The task is to find the share of Sb replaced by Bi that gives B2SbAs (P-4m2) a mean nearest-neighbour distance of 2.1738 Å, to within 0.0020 Å. The mean nearest-neighbour distance is calculated with PBE in GPAW. Only the settings 0, 25, 50, 75 and 100 % can be computed.

We begin at 0 %. The result is 2.1572 Å. The opening run sat at one end of the range of settings. Its value is too low. This leaves only the settings on one side. The search continues with 25 %, which yields 2.1619 Å. By a linear estimate, the target lies at about 88 %. The closest setting we can use is 100 %, which gives 2.1917 Å. A linear estimate from the last two runs puts the target near 55 %. We run at 50 %, the closest available setting, and obtain 2.1745 Å. This meets the target of 2.1738 Å within the tolerance. The search stops after four runs.